Calculations with r2SCAN+D3(BJ) in VASP were used to determine the strain along [11-20] under uniaxial stress for which SiTe2 (CdI2 type) reaches a transverse strain of −1.13 %, within 0.10 %. The available runs are restricted to -3, -1.5, +1.5 and +3 %, and intermediate settings were not computed.

Starting at +1.5 %, we obtain −0.59 %.

So far the result is too high. Because a crystal that is stretched in one direction usually shrinks across it, the search continued with +3 % and obtained −1.11 %.

This is within the tolerance, which ends the search after two runs.